Locating a crystal with a specified formation energy among crystals of space group I-4m2

Which of the 9 crystals of space group I-4m2 has a formation energy of −0.741 eV/atom, to within 0.090 eV/atom? The formation energy is calculated for one candidate at a time with PBEsol in VASP 6.6.1. The candidates and their volume per atom, as found in earlier calculations, are as follows.

```
candidate   volume per atom (Å³)
Pb5TeS4                    36.94
ErTaO4                     14.46
Zn5TeSe2S2                 22.11
SnSbO4                     14.54
Y2H2C                      21.02
TiGeO4                     11.06
CsRbOs4O12                 14.52
Sc5Al2InN8                 13.37
Mg2HgTe2Se                 31.17
```

The choice of candidate is guided by earlier results for crystals of space group I-4m2: in these, the volume per atom and formation energy mostly rise together, so a larger volume per atom points to a higher formation energy.

We begin with ErTaO4, which gives −3.139 eV/atom.

As the value falls short of the target, a crystal with a larger volume per atom is chosen next. This is Pb5TeS4, at 36.94 Å³, and the result is −0.249 eV/atom.

From the last two results, a linear estimate places the target at about 33.11 Å³ in volume per atom. Among those left, Mg2HgTe2Se is nearest, with 31.17 Å³, and returns −0.699 eV/atom.

As this falls within the tolerance, the search ends with this crystal after three runs.